The aim of this search is to identify, among 9 films that contain silicon, one whose ionisation energy equals 4.876 eV to within 0.080 eV. Each candidate was calculated individually with SIESTA at the RPBE level. The crystal structures had previously been relaxed with PBEsol. The following table lists, for each candidate, the band gap established in earlier calculations.

```
candidate      crystal structure             film  band gap (eV)
Sr2Si(010)                  Pnma           10.2 Å            0.5
Si3Sn(11-20)                 R3m  4.0 Å, H-capped            2.2
Si2Ge3Sn(100)              I-4m2  6.1 Å, H-capped            1.2
SiO2(100)                   P2_1           13.1 Å            1.7
Al4SiO8(001)                C2/m            7.4 Å            2.5
Si2GeC(010)                   Cm            6.8 Å            0.3
ZnSiN2(11-20)               R-3m            8.5 Å            1.6
Si3N4(0001)               P6_3/m            4.4 Å            1.2
SiC(10-10)                P6_3mc  5.3 Å, H-capped            3.3
```

The choice of the next candidate draws on earlier results for films that contain silicon, in which a larger band gap was mostly accompanied by a higher ionisation energy.

The first candidate is Si2Ge3Sn(100), for which the ionisation energy comes out at 4.369 eV.

Being below the target, this result points to a larger band gap. ZnSiN2(11-20), with 1.6 eV, was therefore calculated next and gives 4.899 eV.

The search thus ends with this crystal, whose value agrees with the target of 4.876 eV within the tolerance.